This section determines the biaxial strain in the (0001) plane at which the volume per atom of ZrSeS (P3m1) reaches 25.201 Å³, within 0.050 Å³, using r2SCAN+D3(BJ) calculations in VASP. Calculations are available only at the settings 0, +1, +2 and +3 %.

The opening run is made at 0 % and gives 24.100 Å³. It is known that stretching a crystal usually gives it more volume. As the result so far is too low, the search moves to +2 %, where the value is 24.829 Å³.

A linear estimate from the last two results places the target near +3.0 %. The closest setting available, +3 %, yields 25.191 Å³. The target of 25.201 Å³ is thereby met within the tolerance, and the search ends after three runs.